We want the lattice parameter a of Ta2NbAl12W (Pmmm) at 3.79 Å, within 0.01 Å. Calculations with PBEsol in the unnamed plane-wave code tell us which pressure achieves this. We restrict the search to 0, 5, 10 and 20 GPa, since these are the only settings at which a run is possible.

Our first setting is 0 GPa. It gives 3.83 Å. The value so far is too high. Since pressure usually shortens the lattice parameters, we move to 5 GPa, which gives 3.79 Å. With this value inside the tolerance, the search is complete after two runs.